The question is which biaxial strain in the (001) plane gives NiIrSi2 (Pmm2) a mean nearest-neighbour distance of 2.3629 Å, with a tolerance of 0.0006 Å. PET-OMAD-S calculations in UPET settle it. Runs are restricted to -1, 0, +1 and +2 %, and the search is confined to these settings.

First, 0 %: the run gives 2.3695 Å. It is known that stretching a crystal usually moves its atoms apart. Because the current value is too high, the next run used -1 % and obtained 2.3627 Å. This is within the tolerance. The search is complete after two runs.